A Young's modulus of 270.9 GPa, within 7.0 GPa, is wanted from one of 12 crystals of space group Pmmm. Calculations with MACE-MPA-0 in MACE test the candidates one after another.

The volume per atom of every candidate is known from earlier calculations. The table lists them.

```
candidate,volume per atom (Å³)
FeCo2Pt,12.60
Co2IrRuSi8,14.08
TaGaNi3Cu3,12.51
Hf3NbN4,11.56
Mn2FeNi12Pt,11.56
Mn3In2Ru3C2,13.33
Hf4TiSiGeSnO16,11.44
RbMgHBr2,25.15
Mn2GaPt,14.31
TiTaNb2O8,11.90
TiGeO4,10.23
Al7Co,15.09
```

For crystals of space group Pmmm, earlier results show that a larger volume per atom mostly goes with a lower Young's modulus. This guides the choice.

The first calculation, for Hf4TiSiGeSnO16, gives a Young's modulus of 258.1 GPa. That is too low. So we take a crystal with a smaller volume per atom: TiGeO4, at 10.23 Å³. It gives 266.8 GPa. This crystal fits. No further candidate is needed.